Target: a strain normal to the plane of -1.06 %, within 0.10 %, for Ti4AlN3 (P6_3/mmc). Setting varied: biaxial strain in the (0001) plane. Method: WC in SIESTA. The accessible settings are limited to -2, -1, +1 and +2 %.

The search starts at -1 %, which gives 0.59 %.

It is known that a crystal that is stretched in a plane usually gets thinner across it. The value so far is too high, so the search continues with +1 %, which yields -0.58 %.

A straight line through the two latest results meets the target near +1.8 %, so the next run uses +2 % and gives -1.12 %.

This is within the tolerance, so the search ends.